Here the task was to find, among 11 crystals that contain titanium, a crystal with a formation energy of -2.442 eV/atom (tolerance 0.080 eV/atom). We worked through them one by one with PBE calculations in VASP.

From earlier calculations we already had the mean nearest-neighbour distance of each candidate, listed below.

| candidate | structure | mean nearest-neighbour distance (Å) |
|---|---|---|
| ZrHfTiN3 | Imm2 | 2.211 |
| ZrTiSi2 | Pmc2_1 | 2.549 |
| TiBrCl | Fddd | 2.728 |
| HfTiPb2O6 | I4mm | 2.068 |
| HfTiNbN3 | P3m1 | 2.184 |
| Ti2TaNbO8 | Immm | 2.010 |
| Hf3Ti2NbC6 | C2/m | 2.239 |
| Ti4Co4SbAs3 | P-43m | 2.445 |
| TiSiO4 | P-42_1m | 1.816 |
| BaTi2PbO6 | P4mm | 2.024 |
| TiAl2Co2W | Imm2 | 2.509 |

Among crystals that contain titanium, earlier results showed a larger mean nearest-neighbour distance mostly going with a higher formation energy, and that guided which candidate we picked.

The first candidate was Ti4Co4SbAs3, and its formation energy came out as -0.769 eV/atom. That was too high, so the next crystal had a smaller mean nearest-neighbour distance. It was Ti2TaNbO8, with 2.010 Å, and it gave -2.841 eV/atom. From the last two results, a straight line gave about 2.094 Å as the mean nearest-neighbour distance to aim for. Among the remaining crystals HfTiPb2O6 was closest, at 2.068 Å, and it gave -2.443 eV/atom. That matched -2.442 eV/atom, which made this the crystal we had been after.